The aim here is to find the biaxial strain in the (0001) plane at which CuAu5Sn6 (P-3m1) has a density of 10.749 g/cm³, to within 0.020 g/cm³, using r2SCAN in the unnamed plane-wave code. Runs are only possible at the following settings: -1.6, -0.8, 0, +0.8 and +1.6 %.

Our first run is at 0 % and gives 10.977 g/cm³.

So far the value is too high. Since stretching a crystal usually lowers its density, the next run moves to the side that this points to, with +0.8 %, and gives 10.858 g/cm³.

From a linear estimate based on the last two runs, the target lies at about +1.53 %. Running at +1.6 %, the nearest available setting, yields 10.736 g/cm³.

This meets the tolerance, and the search ends here, having taken three runs in total.